## Searching among crystals of three elements for a target minimum direct gap

The search covers 12 crystals of three elements, looking for a minimum direct gap of 3.40 eV within 0.10 eV. I calculated the minimum direct gap for one candidate at a time, with HSE06 in VASP. Before these calculations, the structures were relaxed with r2SCAN, which is a different method from the one used for the values here.

For each candidate, the mean atomic mass is already known, as listed below.

```
candidate          mean atomic mass (u)
BaAgAs (P6_3/mmc)                   107
Zr3SnO8 (Immm)                       43
GaIn5As6 (Cm)                        91
Zr2CN4 (P-3m1)                       36
Cs2TeCl6 (Fm-3m)                     67
ScAlO3 (R3m)                         24
LiTaS3 (R3c)                         57
ZnCd4Se5 (I-4m2)                     91
ZnCd3S4 (P3m1)                       66
MgHfSe3 (R-3)                        88
Cd5TeSe4 (I-4m2)                    101
Ga3AsP2 (P-4m2)                      58
```

For crystals of three elements, earlier results suggest a trend: the mean atomic mass and the minimum direct gap tend to move in opposite directions, so those with a higher mean atomic mass mostly have a smaller minimum direct gap. This guides which one to pick.

The search begins with LiTaS3. Its minimum direct gap is 1.66 eV. That is too low, so the next candidate should have a lower mean atomic mass: ScAlO3, with a mean atomic mass of 24 u. It gives 4.89 eV. A linear estimate from the last two runs gives a mean atomic mass of roughly 39 u. The nearest crystal still available is Zr2CN4 (36 u), with a result of 3.39 eV. That is close enough to 3.40 eV, so the search stops with this crystal.